The aim is to find the strain along [110] under uniaxial stress at which the mean nearest-neighbour distance of BaSrTi2O6 (P4mm) reaches 2.067 Å, within 0.001 Å. This is determined by calculations with PBEsol in VASP 6.6.1. The set of admissible settings is restricted to -1.6, -0.8, 0, +0.8 and +1.6 %.

An initial calculation at 0 % yields 2.081 Å. The present value is too high. As stretching a crystal usually moves its atoms apart, the appropriate next setting is -0.8 %. The calculation at this setting gives 2.074 Å. From the last two points, a linear estimate puts the target at roughly -1.60 %. Using -1.6 %, the nearest available setting, the calculation gives 2.067 Å. As this lies within the tolerance, the search terminates here.